Search among films that contain indium for a target surface energy

Objective: identify which of 8 films that contain indium has a surface energy of 0.20 J/m², within 0.04 J/m². The surface energy is calculated for one candidate at a time with PET-OMat-S in UPET 0.3.1.

The mean nearest-neighbour distance of each candidate, known from earlier calculations, is listed below.

\begin{tabular}{lrrr}
\hline
candidate & crystal structure & film & mean nearest-neighbour distance (Å) \\
\hline
InCuTe2(110) & I-42d & 8.9 Å & 2.6171 \\
GaInS3(010) & Cm & 3.8 Å & 2.2515 \\
In2CS(11-20) & R3m & 3.8 Å & 2.2304 \\
Ga3InC3(11-20) & P-6m2 & 5.2 Å & 1.9964 \\
AlIn4P5(11-20) & R3m & 8.3 Å & 2.4934 \\
InAgSe2(110) & I-42d & 4.4 Å & 2.5604 \\
Sc2Al3InN6(10-10) & P31m & 14.8 Å & 1.9339 \\
In2Ni3Bi2(001) & C2/m & 10.5 Å & 2.6145 \\
\hline
\end{tabular}

For films that contain indium, earlier results indicate that mean nearest-neighbour distance and surface energy mostly move in opposite directions: a larger mean nearest-neighbour distance goes with a lower surface energy. This relation is used to select candidates.

Candidate 1: GaInS3(010). Calculated surface energy: 0.26 J/m². Since the value exceeds the target, the search moves to a larger mean nearest-neighbour distance. InAgSe2(110), at 2.5604 Å, gives 0.22 J/m². This is the crystal that was looked for. No further candidates are examined.